We look for the strain along [0001] under uniaxial stress at which CuAg (R-3m) has a mean nearest-neighbour distance of 2.6693 Å. A result within 0.0020 Å of this counts as a match. All runs use SCAN+rVV10 in VASP 6.6.1. Only the following settings are open to us for calculations: -1.5, -0.75, 0, +0.75 and +1.5 %. Any answer must come from one of these.

To start, we run the calculation at 0 %. It gives 2.6906 Å. Let us use what we know from physics. The current value is too high, and stretching a crystal usually moves its atoms apart. That points us toward -0.75 %, and the calculation gives 2.6792 Å. A linear estimate from the last two runs puts the target at about -1.40 %. The nearest setting we can use is -1.5 %, which gives 2.6684 Å. That result lies within the tolerance, and we can stop here. The search took three runs.

The following table gathers the runs we have just walked through, from first to last.

```
strain (%)	mean nearest-neighbour distance (Å)
0	2.6906
-0.75	2.6792
-1.5	2.6684
```